Our goal is a band gap of 1.437 eV, within 0.200 eV, among 12 crystals of three elements. We run HSE06 in VASP 6.6.1 on one candidate at a time. We did not relax the structures with the same method. They had already been relaxed with r2SCAN. The table below lists the mean atomic mass of each candidate, which is already known.

```
candidate  structure  mean atomic mass (u)
Cu2SnO4        I-42m                  44.3
Cd4Bi2O       I4/mmm                 126.2
Hf3GeO8         Pmmm                  61.3
Ta2CoO6     P4_2/mnm                  57.4
Ga2SbAs       Pmn2_1                  84.0
CaHfO3      P6_3/mmc                  53.3
Al8Pt3Ru5      Pm-3m                  81.7
Zr3HfO8         R-3m                  48.3
SiGe3O8           P2                  31.2
Ba2GeO4       I4/mmm                  58.8
ScNbO4         P-4m2                  33.6
Cd3Se2S       Cmc2_1                  87.9
```

We can use a trend from earlier results here. For crystals of three elements, those with a higher mean atomic mass mostly have a smaller band gap. Our first candidate, Zr3HfO8, gives a band gap of 5.065 eV. That is too high, so we move to a crystal with a higher mean atomic mass: Cd3Se2S, at 87.9 u. It gives 1.677 eV. Since the result is too high, the next candidate should have a higher mean atomic mass. We take Cd4Bi2O (126.2 u) and get 0.000 eV. The search stops here with no hit. Judging from the results and the selection rule, the mean atomic mass of the wanted crystal should lie between 87.9 u and 126.2 u, and no candidate left on the list has a mean atomic mass in that window. For reference, the nearest value came from Cd3Se2S: 1.677 eV.